Task: find the biaxial strain in the (0001) plane at which SrMnO3 (P6_3/mmc) has a band gap of 0.47 eV (tolerance 0.01 eV). Method: PBE, in GPAW 26.7.0. Restriction: the setting is limited to -4.5, -3, -1.5 and 0 %.

The first run is at 0 % and gives 0.55 eV. Since the first run already sat at an end of the range and came out too high, every remaining candidate lies on one side of it. Next: -1.5 %. Result: 0.53 eV. The step helped but fell short. Going further, to -3 %, gives 0.50 eV. By a straight line through the last two points, the target lies at about -4.5 %. Next run at -4.5 %, the nearest possible setting, gives 0.47 eV. That meets the target of 0.47 eV within the tolerance, so no further run is needed.